There are 9 crystals of space group Cmcm that contain fluorine to choose from. We look for one with a band gap of 8.5 eV, within 0.3 eV, calculating one candidate at a time with PBE in VASP. The formation energy of each candidate has been calculated before. The table that follows reports these results.

```
candidate	formation energy (eV/atom)
CaLiF3	-3.3531
AgBF4	-2.2905
NaCrF3	-2.3809
NaCoF3	-2.1189
Li2AgF5	-1.9867
LiZnF3	-2.4978
Li2AuF5	-1.9797
CuBF4	-2.1902
LiBF4	-2.9470
```

Among crystals of space group Cmcm that contain fluorine, a higher formation energy has in earlier results mostly gone together with a smaller band gap. The search draws on this tendency. Starting with NaCoF3, we obtain 0.0 eV. The value lies below the target. A lower formation energy is called for, and LiBF4, at −2.9470 eV/atom, gives 8.4 eV. The result for LiBF4, 8.4 eV, meets the target. In total, two runs were needed.